Among 15 crystals that contain oxygen, we search for one with an electronic permittivity of 4.2 within 0.1, calculating each candidate separately with PBEsol in the unnamed plane-wave code. For each candidate, the band gap was already available from earlier calculations:

\begin{tabular}{lr}
\hline
candidate & band gap (eV) \\
\hline
HfZn2SnO6 (R3) & 2.4 \\
GeSnO4 (P2/c) & 1.6 \\
InI3O9 (P6\_3) & 3.2 \\
SiO2 (I-42d) & 5.8 \\
Mg2GeSnO6 (C2/m) & 2.3 \\
ScVO4 (I4\_1/a) & 2.4 \\
LaGaO3 (R-3c) & 3.7 \\
RbK2Nb3O9 (P3m1) & 2.3 \\
CaZnSi2O6 (C2/c) & 4.1 \\
MgSc2GeO6 (P2\_1/c) & 4.4 \\
TaAgO3 (R-3c) & 1.8 \\
Ta2MoO8 (Cmm2) & 1.3 \\
ScTa3O9 (Pnma) & 2.7 \\
ScInO3 (P6\_3/mmc) & 2.3 \\
Ba2Nb2O7 (C2/m) & 4.3 \\
\hline
\end{tabular}

The next candidate was chosen using a trend from earlier results for crystals that contain oxygen: a larger band gap mostly goes with a lower electronic permittivity.

We start with CaZnSi2O6, which gives an electronic permittivity of 3.3.

Because this is too low, we move to a smaller band gap and calculate InI3O9, whose band gap is 3.2 eV. This gives 4.2.

This crystal is therefore the one the search was looking for.